For Pd3Pt3Si2Ge (P-62m), find the biaxial strain in the (0001) plane that gives a volume per atom of 14.99 Å³, within 0.01 Å³. Method r2SCAN, program VASP. Runs are possible only at 0, +1.2, +2.4 and +3.6 %.

The first setting, +1.2 %, gives 14.92 Å³. Because stretching a crystal usually gives it more volume and the current value is too low, +2.4 % is tried next. It gives 14.96 Å³.

A straight line through the last two runs reaches the target near +3.3 %. The nearest available setting is +3.6 %, which gives 15.00 Å³. This lies within tolerance. No further runs are needed.